Search over thickness of a film with (110) faces for a target band gap of GaN (rock salt)

I wanted to find the thickness of a film with (110) faces at which GaN (rock salt) had a band gap of 1.190 eV, to within 0.070 eV, and ran HSE12 calculations in VASP to find it. I used structures that had been relaxed beforehand with r2SCAN. Runs were possible at 4.5, 7.5, 10.5 and 13.4 Å and at no other settings.

Starting at 7.5 Å, I got 0.569 eV. Too low, and one point was not enough to know the direction. A second run at 13.4 Å gave 1.364 eV. The target lay between the results at 7.5 Å and 13.4 Å, so the next run was at 10.5 Å, between the two. It gave 1.155 eV. That matched the target of 1.190 eV within the tolerance, so I stopped.